This example asks at which biaxial strain in the (0001) plane the product of resistivity and mean free path of PdSb (NiAs type) equals 9.74 ×10⁻¹⁶ Ω m², to within 0.01 ×10⁻¹⁶ Ω m². We answer it by calculations in VASP 6.6.1 with PBEsol. Calculations are available only at the following settings: 0, +1, +2 and +3 %.

The first run, at 0 %, gives 10.01 ×10⁻¹⁶ Ω m². Since the first run already sat at one end of the range of settings and its value was too high, the remaining candidates all lie on one side of it. Of these, +1 % comes next, and it gives 9.86 ×10⁻¹⁶ Ω m². If we draw a straight line through the last two results, it meets the target near +1.8 %. We run at +2 %, the closest setting available, and obtain 9.85 ×10⁻¹⁶ Ω m². Since the last step helped but did not go far enough, the next run is at +3 %. It gives 9.74 ×10⁻¹⁶ Ω m². With this, the target of 9.74 ×10⁻¹⁶ Ω m² is met within the tolerance, and the search is complete.